**The biaxial strain in the (0001) plane at which HoB2 (P6/mmm) attains a given in-plane stress**

Calculations with MACE-MPA-0 in MACE 0.3.16 serve to find the biaxial strain in the (0001) plane at which the in-plane stress of HoB2 (P6/mmm) equals 4.376 GPa within 0.800 GPa. No settings other than -2, -1, +1 and +2 % were accessible to the calculations.

The initial run at +2 % yields 7.415 GPa.

Since more stretching needs more tensile stress and the present value is too high, −1 % is the natural next setting. It yields −4.264 GPa.

A straight line through the last two runs reaches the target at about +1.2 %. The nearest available setting, +1 %, gives 3.975 GPa.

With this value inside the tolerance, no further runs are needed.